# Finding the biaxial strain in the (001) plane at which AgW3 (P2/m) reaches a target mean nearest-neighbour distance

To find the biaxial strain in the (001) plane that brings the mean nearest-neighbour distance of AgW3 (P2/m) to 2.704 Å (tolerance 0.001 Å), we ran a series of MACE-MPA-0 calculations in MACE 0.3.16. Only the settings -0.5, 0, +0.5 and +1 % are accessible in the present set of runs.

Our initial setting of 0 % gives 2.690 Å. At this stage the result was too low. It is known that stretching a crystal usually moves its atoms apart, so +1 % was chosen next, giving 2.707 Å. The runs at 0 % and +1 % bracket the target. An intermediate run at +0.5 % gives 2.703 Å. Since this result is within the tolerance, no further runs were needed. In total, the search took three runs. Exactly 2.704 Å would follow at approximately +0.625 %, as interpolated between the runs.